Screening crystals that contain lithium by formation energy

Which of 10 crystals that contain lithium has a formation energy of −2.71 eV/atom, within 0.10 eV/atom? The formation energy is calculated for one candidate at a time, with r2SCAN in VASP. From earlier calculations, we already have the mean nearest-neighbour distance for each candidate:

\begin{tabular}{lr}
\hline
candidate & mean nearest-neighbour distance (Å) \\
\hline
LiAlSe2 (Pna2\_1) & 2.4252 \\
Li2AgSn (Heusler) & 2.8096 \\
Li2MgGa (P6\_3/mmc) & 2.6874 \\
LiPt (P2\_13) & 2.4104 \\
Li3NbO4 (Pnma) & 1.8851 \\
Li2NbBiO6 (P4/m) & 2.0701 \\
Li2AgPb (F-43m) & 2.8967 \\
LiNbO3 (Amm2) & 1.8800 \\
NaLiTe2 (P6\_3/mmc) & 2.9963 \\
Li3In2CoO6 (C2/m) & 2.0188 \\
\hline
\end{tabular}

For crystals that contain lithium, earlier results help. When the mean nearest-neighbour distance is larger, the formation energy is mostly higher as well. The choice follows this trend.

We start with Li3In2CoO6. The result is −1.88 eV/atom. The value is above the target. Next is LiNbO3, with a smaller mean nearest-neighbour distance of 1.8800 Å. It gives −2.75 eV/atom. The result matches −2.71 eV/atom within the tolerance. The search among the crystals stops here.